In this example we had 9 crystals of space group Pbcn and wanted to find one with a band gap of 2.6 eV, within 0.2 eV. We calculated the band gap with r2SCAN in VASP 6.6.1, one candidate at a time. All structures had been relaxed with PBEsol before we ran the calculations described here.

Before starting, we collected the known mean atomic mass of each candidate in a table.

| candidate | mean atomic mass (u) |
|---|---|
| Al2O3 | 20 |
| NbO2 | 42 |
| In2O3 | 56 |
| Ir2Se3 | 124 |
| VS2 | 38 |
| Os2Si3 | 93 |
| GeO2 | 35 |
| W2C | 127 |
| ZrO2 | 41 |

We used a trend seen in earlier results for crystals of space group Pbcn: those with a higher mean atomic mass mostly had a smaller band gap. This guided which candidate we picked. The search started with VS2. The calculation gave 0.0 eV. The last value was too low, so we looked for a lower mean atomic mass. With 20 u, Al2O3 fit, and it gave 6.4 eV. We drew a straight line through the last two results. It reached the target at a mean atomic mass of about 31 u, so we took GeO2, the closest remaining candidate at 35 u. It gave 2.6 eV. That was close enough, and we had found the crystal we were after.